The aim is to find, among 12 crystals of space group R3m, a crystal with a minimum direct gap of 1.51 eV within 0.08 eV. Candidates are calculated one after another with PBE+D3(BJ) in CP2K.

Below, the formation energy of each candidate is given as found in earlier calculations.

```
candidate,formation energy (eV/atom)
SiGeN2,-0.5697
InAlSb2,-0.0618
CdI2,-0.9568
GaAlAs2,-0.3619
Al5SbAs2P2,-0.3978
InSe,-0.4925
BaSnNCl,-0.8991
MgZn2Cd2S5,-0.9177
SrSnNCl,-1.0236
ZnS,-0.9108
SbAsTe2Se,-0.1228
AgBiTeSe,-0.0746
```

The choice here is guided by earlier results for crystals of space group R3m: a higher formation energy mostly comes with a smaller minimum direct gap.

The first candidate is InSe, and its minimum direct gap comes out as 0.31 eV.

The result lies below the target. The next candidate therefore has a lower formation energy: SrSnNCl, at -1.0236 eV/atom, which gives 1.57 eV.

This crystal meets the target within the tolerance, which ends the search after two runs.